The target is an electron affinity of 4.687 eV for Bi3SbSe6 (single layer), with a tolerance of 0.009 eV. Runs with PBE in GPAW 26.7.0 are made at different values of the strain along the line at right angles to a shortest lattice vector under uniaxial stress until it is met. Before these calculations, all structures had been relaxed with PBEsol. Runs can be carried out at -1, 0, +1 and +2 %, and at no other setting.

The initial run is made at 0 % and gives 4.744 eV. The value so far exceeds the target. To find the direction, a second run is made at -1 %, which gives 4.692 eV. The target of 4.687 eV is thus met within the tolerance. The search ends after two runs.